# Matching a required ionisation energy within films with (11-20) faces

This section searches 15 films with (11-20) faces for an ionisation energy of 5.91 eV ± 0.10 eV. Calculations use HSE06 in VASP 6.6.1, one candidate at a time. Before the property calculations, each structure was relaxed with PBEsol. Values of the band gap, known from earlier calculations, are:

```
candidate	crystal structure	film	band gap (eV)
Li2BrCl(11-20)	P3m1	12.0 Å	6.50
Mg4TeSeS2(11-20)	P3m1	4.2 Å	3.95
Li2SnN2(11-20)	P-3m1	6.5 Å	1.88
Mg4SiGe(11-20)	R-3m	9.0 Å	0.94
Zn2CdTe2Se(11-20)	P3m1	8.5 Å	2.52
Pb2SeS(11-20)	R-3m	4.3 Å	2.28
Al2AsP(11-20)	P3m1	5.9 Å	1.76
ZrSiC2(11-20)	R3m	4.9 Å	0.46
AlBN2(11-20)	P3m1	5.7 Å	3.50
Mg3Te2S(11-20)	P-3m1	4.0 Å	2.45
HgCdTe2(11-20)	P3m1	9.2 Å	1.88
GeSn4Te5(11-20)	R-3m	4.4 Å	1.00
CuScO2(11-20)	–	10 Å, Sc at the surface	3.50
CuCl(11-20)	wurtzite	9.3 Å	2.96
ScAlN2(11-20)	–	8 Å, Al at the surface	1.74
```

The choice of the next candidate follows a trend seen in earlier results for films with (11-20) faces: a larger band gap mostly comes with a higher ionisation energy.

Candidate 1: Mg4TeSeS2(11-20), result 6.78 eV. Too high. Next candidate with a smaller band gap: Zn2CdTe2Se(11-20) (2.52 eV), result 5.90 eV. This is the crystal being searched for, and the search ends.